Selecting by effective electron mass among crystals of four elements

In this section I look among 13 crystals of four elements for one whose effective electron mass is 0.681 mₑ, to within 0.030 mₑ. Each candidate was calculated in turn with PW91, using GPAW. The atomic positions and cell shapes are those obtained by an earlier relaxation with PBEsol. For each candidate I already have the minimum direct gap from previous calculations, which the following table lists.

```
candidate	structure	minimum direct gap (eV)
Al2CdTe2Se2	C2	1.60
TaNbAg2O6	R3	1.76
SrLaInO4	I4mm	3.74
Al4Ga4As5P3	Pm	1.10
Mg4SiSnO8	C2/m	3.06
NaMgHI2	P2/m	3.16
ZrGe2SnO6	I4mm	2.54
YGa2InN4	P3m1	0.83
HfTi2SiO8	Pmm2	2.06
Li2TaSbO6	R3	3.34
Mg2SiGeN4	P2_1	3.68
ScAl2GaN4	P3m1	3.16
SrCaTi2O6	P4mm	2.48
```

In earlier results for crystals of four elements, the minimum direct gap and the effective electron mass have mostly risen together, a larger minimum direct gap going with a larger effective electron mass. I follow this trend in picking the next candidate.

1. The search starts with Al2CdTe2Se2. Its effective electron mass is 0.192 mₑ.
2. This is too low, so I turned to a crystal with a larger minimum direct gap: Li2TaSbO6, whose minimum direct gap is 3.34 eV. It gives 0.685 mₑ.

The search is over: this is the crystal that meets the target of 0.681 mₑ.